The question was at which biaxial strain in the (001) plane YSc2In2N5 (Immm) would have a volume per atom of 12.938 Å³, to within 0.020 Å³. Calculations with PBE in the unnamed code were used to answer it. The only settings at which runs could be carried out were -0.8, 0, +0.8 and +1.6 %.

The search began at -0.8 %, with a result of 12.652 Å³. At this point the value was too low. From physics, stretching a crystal usually gives it more volume. Following this, 0 % was run next and gave 12.799 Å³. The last two runs, joined by a straight line, pointed to about +0.76 %. Since the nearest available setting was +0.8 %, the run was made there. It gave 12.950 Å³. The result was within the tolerance, and the search ended here after three runs.